## Band gap among crystals of two elements

The target is a band gap of 5.96 eV, within 0.20 eV. The candidates are 12 crystals of two elements. They are calculated one after the other with PBE+D3 in CP2K 2026.2. Structure relaxation was done separately, with PBEsol. The mean atomic mass is known for every candidate. It is given below:

```
candidate	structure	mean atomic mass (u)
Ga2O3	R-3c	37.5
Ga2S3	R-3c	47.1
SrSi2	I4_1/amd	47.9
BaSr3	Fm-3m	100.0
LiAg	CsCl type	57.4
BiF3	Pnma	66.5
BaSi2	P6/mmm	64.5
Ga2O3	C2/m	37.5
Cu2O	R-3m	47.7
Al2O3	R-3c	20.4
GeO2	P3_221	34.9
Si3N4	I-43d	20.0
```

We rely on a trend seen in crystals of two elements. There, the band gap is mostly smaller when the mean atomic mass is higher. The trend applies only to crystals of two elements. The first candidate is BiF3. Its band gap comes out at 5.01 eV. Too low. Next comes BaSi2, whose mean atomic mass is lower at 64.5 u. Its result is 0.00 eV. BaSi2 does not follow the rule of thumb. Its result lies further from the target. The mean atomic mass is clearly not the only factor, and the search goes on. Since the result is too low, the next choice is Al2O3, with a lower mean atomic mass of 20.4 u. The calculation gives 5.99 eV. Its result lies within the tolerance of the target value, 5.96 eV. This crystal is the one sought.